The pressure at which the basal-plane Drude plasma energy of HfB2 (P6/mmm) reaches 4.982 eV, within 0.006 eV, is sought. It is determined by calculations with r2SCAN in the unnamed plane-wave code. Runs are limited to the following settings: 0, 2.5, 5, 7.5 and 10 GPa.

The first run, at 0 GPa, gives 4.907 eV.

The first run was made at an extreme of the available settings, and the value obtained was too low. Only the settings on one side therefore remain, and 2.5 GPa is taken next. It gives 4.936 eV.

The last two runs, joined by a straight line, put the target at roughly 6.5 GPa. The run is made at 7.5 GPa, the nearest available setting, and gives 4.994 eV.

As the target is enclosed by the runs at 2.5 GPa and 7.5 GPa, the intermediate setting 5 GPa is chosen. It gives 4.964 eV.

Between the neighbouring settings 5 GPa and 7.5 GPa no further setting is available, and the target of 4.982 eV falls between their results. Neither result is within the tolerance. The best approximation is 4.994 eV, obtained at 7.5 GPa. By interpolation along a straight line, the target would be reached at about 6.5 GPa.